**The biaxial strain in its plane needed for a target film height in CuF2 (single layer)**

We want the biaxial strain in its plane at which CuF2 (single layer) has a film height of 1.83 Å, to within 0.01 Å. To find it we run PBEsol in VASP at several settings. Only 0, +1, +2 and +4 % are available as settings for a run.

Our first setting is 0 %. It gives 1.88 Å.

Because the first run already used an extreme setting and its value was too high, the search can only move in one direction. We tried +2 % next, which gives 1.83 Å. The result lies within the tolerance, and we stop the search at this point.